Using PBEsol+D3(BJ) in GPAW, I looked for the pressure at which the minimum direct gap of AuBiCl4 (Cmmm) equals 1.04 eV to within 0.01 eV. The geometries were relaxed beforehand, using PBE+D3(BJ). Only the following settings could be computed: 0, 1.5, 3 and 6 GPa.

The first calculation, at 0 GPa, comes out at 0.86 eV. Because I had started at an extreme setting and fallen short, there was only one direction left to go. I moved to 3 GPa and obtained 1.01 eV. The last step helped but was not enough. Going on to 6 GPa, I obtained 1.06 eV. In the end no setting did the job. 3 GPa and 6 GPa are neighbours in the range, and the target of 1.04 eV lies between their results, but neither lands within the tolerance. The closer of the two is 6 GPa, with 1.06 eV. A straight line between them would reach the target at about 4.8 GPa.